The volume per atom of TiSnPb2O6 (P4/mmm) should come to 12.94 Å³, within 0.05 Å³. I searched for the pressure that does this, using PET-OMat-S in UPET 0.3.1. We can only run it at 0, 5, 10 and 15 GPa.

The first run, at 0 GPa, gave 13.30 Å³.

The value is too high. From physics, pressure lowers the volume per atom. So the next run uses 5 GPa. The result is 12.91 Å³.

This lies within the tolerance of the target. The search took two runs.

Interpolating between runs, exactly 12.94 Å³ would be reached at about 4.62 GPa.